# Screening volumes per atom of crystals that contain mercury

The aim is a volume per atom of 24.8 Å³, within 0.7 Å³, among 13 crystals that contain mercury. Each candidate gets its own HSE06 calculation in the unnamed plane-wave code. Candidates and their known mean atomic mass:

```
candidate,structure,mean atomic mass (u)
Cu2HgSiS4,I-42m,60.50
CdHgC2N4,P-3m1,49.13
Ag2HgGeSe2S2,Fmm2,88.88
Cu2HgSiSe4,I-42m,83.96
Al2HgTe4,P-42m,109.28
HgCN2,R-3m,60.15
Cd3HgO4,Pm-3m,75.23
CaMg2Hg3O6,C2/m,65.54
Cu2HgSnSe4,I-42m,95.28
Cu2HgSiTe4,I-42m,108.27
CuAgHgSiTe4,I-4,113.81
Ag2HgSiTe4,I-42m,119.35
LiCuHgPbTe4,I-4,123.58
```

For crystals that contain mercury, past results show a higher mean atomic mass usually together with a larger volume per atom. Candidates are picked accordingly. CdHgC2N4 is calculated first and gives 13.7 Å³. Since this falls short, a candidate with a higher mean atomic mass is chosen: Cu2HgSiSe4 (83.96 u), which returns 22.8 Å³. The two most recent results, joined by a straight line, point to a mean atomic mass of roughly 91.61 u. Ag2HgGeSe2S2, with 88.88 u, is the nearest remaining candidate, and its calculation gave 25.0 Å³. Found it. This crystal meets the tolerance after three runs.